Here I looked for the biaxial strain in the (010) plane that gives ZrTiSi4 (C2/m) an in-plane stress of 2.441 GPa, allowing a deviation of 0.300 GPa. All runs used PBEsol in Quantum ESPRESSO. Keep in mind that we can only run the calculations at -1, -0.5, +0.5 and +1 %, so the answer has to be one of those settings.

A first run at -0.5 % gives -1.266 GPa.

The current result is too low, and more stretching needs more tensile stress. Putting those two together, the next setting to try was +0.5 %. It gave 1.262 GPa.

If the value changed linearly, the target would be reached near +0.97 %. So the next run is at +1 %, the nearest setting available, giving 2.444 GPa.

That is within the tolerance, so the search stops here.